Among 11 crystals that contain tin, one with a minimum direct gap of 2.919 eV (tolerance 0.200 eV) is sought. The minimum direct gap is calculated candidate by candidate using HSE06 in VASP. Before these calculations, the structures had been relaxed using PBEsol. For each candidate, the mean atomic mass is known in advance:

| candidate | mean atomic mass (u) |
|---|---|
| SnPb3Te4 (Pm-3m) | 156 |
| SnSiO4 (C2) | 35 |
| Si3SnC4 (P3m1) | 31 |
| Ca6GeSnO2 (P4/mmm) | 46 |
| SnPb2Te2Se (P-3m1) | 145 |
| ZnSnAsP (P3m1) | 72 |
| SnSiO4 (C222_1) | 35 |
| SrCaSn2O6 (Fm-3m) | 46 |
| HfSn3O8 (Pmmm) | 55 |
| SiGe2SnO8 (Pmmm) | 35 |
| GeSnO4 (Cmmm) | 43 |

Earlier results for crystals that contain tin show that those with a higher mean atomic mass mostly have a smaller minimum direct gap, which guides the choice of candidate.

1. The first calculation, for Si3SnC4, gives a minimum direct gap of 3.563 eV.
2. The value is above the target. The next candidate has a higher mean atomic mass: Ca6GeSnO2, at 46 u, which gives 0.408 eV.
3. As the result is too low, the search moves to a lower mean atomic mass, choosing SnSiO4 (C222_1) (35 u). This gives 4.814 eV.
4. A straight line through the last two results puts the target at a mean atomic mass of about 40 u. Of the candidates left, GeSnO4 comes nearest (43 u), and it gives 2.830 eV.

The search is complete after four runs, as this is the crystal sought.